We determine the pressure at which the mean nearest-neighbour distance of ZrMoN2 (P-6m2) reaches 2.170 Å within 0.001 Å, using PBEsol calculations in ABINIT. Calculations are available only at the following settings: 0, 2.5, 5, 7.5 and 10 GPa.

Starting at 0 GPa, the calculation returns 2.178 Å. The current value is too high. Since pressure usually brings the atoms closer together, the next run uses 2.5 GPa and gives 2.173 Å. The linear estimate is 4.0 GPa. The nearest setting, 5 GPa, is calculated next and gives 2.168 Å. No available setting reproduces 2.170 Å within the tolerance. The results for 2.5 GPa and 5 GPa, which are neighbours, lie on either side of it. Of the two, 5 GPa is closer, at 2.168 Å. A linear estimate between them gives about 4.0 GPa.

The following table gives each run described above, in the order in which it was made.

\begin{tabular}{lr}
\hline
pressure (GPa) & mean nearest-neighbour distance (Å) \\
\hline
0 & 2.178 \\
2.5 & 2.173 \\
5 & 2.168 \\
\hline
\end{tabular}